**The thickness of a film with (100) faces at which Si2GeC (Pmn2_1) reaches a target surface energy**

At which thickness of a film with (100) faces does the surface energy of Si2GeC (Pmn2_1) come to 1.07 J/m², within 0.02 J/m²? We determine this with PBEsol in VASP 6.6.1. Only the settings 5.1, 6.8, 8.5 and 10.1 Å are open to calculation.

Our first run uses 5.1 Å and returns 1.41 J/m².

A first result above the target at the outermost setting leaves only one direction open. The search therefore turns to 6.8 Å and finds 1.26 J/m².

The result approaches the target but does not reach it. A run further on, at 10.1 Å, gives 1.08 J/m².

The value falls within the tolerance, and the search concludes here.